The aim was a lattice parameter c of 4.807 Å for CoCu5Sn2 (Pmm2), with a tolerance of 0.008 Å, reached by varying the pressure. All runs were done in the unnamed plane-wave code at the PBE level. Runs were available for 0, 2.5, 5 and 10 GPa, and only for these.

A first run was made at 0 GPa. It gave 4.891 Å. The result up to this point was too high, and pressure usually shortens the lattice parameters. The search accordingly moved to 2.5 GPa, where the value was 4.843 Å. Taking a straight line through the previous two runs, the target lay at about 4.4 GPa. 5 GPa was the nearest setting available and gave 4.803 Å. The result lay within the tolerance of the target, so no further runs were made.